The search is for a crystal among 11 crystals that contain lead whose quasiparticle mass enhancement is 3.5, within 0.1. Candidates are calculated one at a time with PBEsol+DMFT in w2dynamics. The structures entering these calculations are those obtained earlier by relaxation with PBEsol. The calculations assume a paramagnet at 600 K. From earlier calculations, the maximum lasting d-shell moments of the candidates are as follows.

\begin{tabular}{lr}
\hline
candidate & max. lasting moment of a d shell (μB) \\
\hline
Sc2CoPb (P4/mmm) & 0.339 \\
FePb (P6/mmm) & 1.806 \\
FeSnPb (Ima2) & 1.566 \\
CoPb (P6/mmm) & 0.290 \\
InFePb (Ima2) & 1.836 \\
FeSiPb (Ima2) & 1.039 \\
Fe3Ge2Pb (P6/mmm) & 1.015 \\
Fe3GePb2 (P-6m2) & 1.422 \\
ZrFePb (Ima2) & 0.469 \\
FeGePb (Ima2) & 1.365 \\
MoPbO3 (cubic perovskite) & 0.568 \\
\hline
\end{tabular}

The choice of candidates rests on earlier results for crystals that contain lead: in these, a larger maximum lasting d-shell moment usually comes with a larger quasiparticle mass enhancement.

1. First, CoPb is calculated. Its quasiparticle mass enhancement comes out as 1.5.
2. The value falls short of the target, so the search moves to a larger maximum lasting d-shell moment, taking FeSiPb (1.039 μB). Its result is 2.8.
3. A straight line through the last two results puts the target at a maximum lasting d-shell moment of about 1.442 μB. Among the crystals left, Fe3GePb2 comes nearest, with 1.422 μB, and it gives 3.5.

The result agrees with 3.5 within the tolerance, which identifies this crystal as the one sought.